A hunt through crystals that contain tantalum for a given mean nearest-neighbour distance

The search covers 16 crystals that contain tantalum. The goal is a mean nearest-neighbour distance of 2.79 Å, within 0.04 Å. One by one, candidates get an r2SCAN calculation in the unnamed code. The table below gives the mean atomic mass of each candidate, which is known in advance.

| candidate | structure | mean atomic mass (u) |
|---|---|---|
| Ta3Co3SiGe2 | P-6 | 99 |
| Ta2CoNi | Pmmm | 120 |
| TaW2Mo2C5 | P3m1 | 80 |
| TiTaMo2 | P4mm | 105 |
| TaAlO4 | Cmc2_1 | 45 |
| TaAlRhRu | P4mm | 103 |
| Ba2TaBiO6 | Pmm2 | 76 |
| SrLi2Ta2Se7 | I4/mmm | 85 |
| Ta3MoO8 | Cm | 64 |
| LaTaSe4 | Cmc2_1 | 106 |
| TaNb3B4 | Pm-3m | 63 |
| TiTa2C3 | I4/mmm | 74 |
| CsTaO3 | cubic perovskite | 72 |
| TaNbW2 | Heusler | 160 |
| Ta2NbPO10 | Pmm2 | 46 |
| TaWGe | P4/nmm | 146 |

Among crystals that contain tantalum, a higher mean atomic mass mostly goes with a larger mean nearest-neighbour distance, according to earlier results. The search uses this to pick the next candidate.

The search begins with Ta2NbPO10. The calculation gives 1.80 Å. That falls short. Next is TaWGe, whose mean atomic mass is higher at 146 u. The calculation yields 2.64 Å. That is too low. So the next crystal should have a higher mean atomic mass. We pick TaNbW2, with 160 u. It gives 2.79 Å. That is close enough to 2.79 Å. The search among the crystals ends here.